The volume per atom of MgO (rock salt) is to be brought to 9.683 Å³, within 0.008 Å³, by adjusting the strain along [111] under uniaxial stress. Each run is a rigid-ion Morse calculation in LAMMPS. The available runs are limited to the settings 0, +1, +2 and +3 %.

At +2 %, the starting point, the result is 9.632 Å³. The search has so far produced a value that is too low. Because stretching a crystal usually gives it more volume, it proceeds to +3 %, where the result is 9.687 Å³. This falls within the tolerance of the target, so the search ends. The runs, interpolated, put exactly 9.683 Å³ at a setting of about +2.93 %.